Our task is to find a crystal. It should have a density of 7.1 g/cm³, within 0.4 g/cm³. The candidates are 13 crystals of space group Im-3m, and we calculate them one by one with PBEsol in GPAW 26.7.0.

The mean atomic mass does not need to be calculated. The table below gives it for every candidate.

```
candidate  mean atomic mass (u)
Ti3NbAl12                    35
FeMo7                        91
Ti3Ni5                       55
Ga3Ir4Si                    126
NiAu4                       169
Ca3Au8                      154
Fe5Co3                       57
AlGa3F12                     29
In4Pt                       131
V3Rh12Sb                     94
Al5Co3                       39
Ti4Al6Co7                    45
NiHg4                       172
```

The mean atomic mass is a good guide here. For crystals of space group Im-3m, earlier results show that a higher mean atomic mass mostly means a higher density. We choose candidates with this in mind.

First we calculate Ga3Ir4Si. The result is 15.2 g/cm³. The result is above what we want. We turn to AlGa3F12, which has a lower mean atomic mass of 29 u. Its calculation gives 3.6 g/cm³. A linear estimate from the last two results places the target near a mean atomic mass of 58 u. The closest remaining candidate is Fe5Co3, at 57 u, giving 8.5 g/cm³. A straight line through the last two results puts the target at a mean atomic mass of about 49 u. Of the remaining candidates, Ti4Al6Co7 comes nearest (45 u), and it gives 5.8 g/cm³. By a straight line through the last two points, the target lies near 51 u in mean atomic mass. Ti3Ni5 (55 u) is nearest and gives 7.4 g/cm³. That is a match. The crystal meets the target of 7.1 g/cm³, and the search ends after five runs.